Target for this search: a shear modulus of 106.58 GPa, within 4.00 GPa, among 13 crystals that contain strontium. The candidates are calculated one by one with r2SCAN in the unnamed code. For each candidate, the formation energy is available from earlier work and is summarised here.

```
candidate   structure  formation energy (eV/atom)
Sr2ZrTiO6        Amm2                       -3.49
SrMnSO6          P312                       -1.94
SrNiBr6          R-3m                       -1.16
Sr2LiRuO6        I4/m                       -2.08
Na2SrCdSb2     Pmc2_1                       -0.77
SrCdSi          P-6m2                       -0.40
SrTaNiAs2       I-4m2                       -0.73
BaSr3Sb2O        I4mm                       -1.85
SrMnTeO6         P312                       -2.05
BaSrHf2O6        Cmmm                       -3.63
SrCaTe2        P4/mmm                       -1.96
BaSrTiSnO6      F-43m                       -2.94
SrMgSi          P-6m2                       -0.32
```

Among crystals that contain strontium, a higher formation energy has in earlier results mostly gone with a lower shear modulus, and the selection is made accordingly.

Starting with SrMnSO6, the result was 65.63 GPa.

The result falls short of the target. The next candidate is therefore Sr2ZrTiO6, whose formation energy is lower at -3.49 eV/atom. Its result was 71.97 GPa.

Too low. Following the rule of thumb, BaSrHf2O6 was chosen next for its lower formation energy of -3.63 eV/atom, and it gave 103.82 GPa.

The result matches the target of 106.58 GPa, so this is the crystal that was looked for. The search took three runs.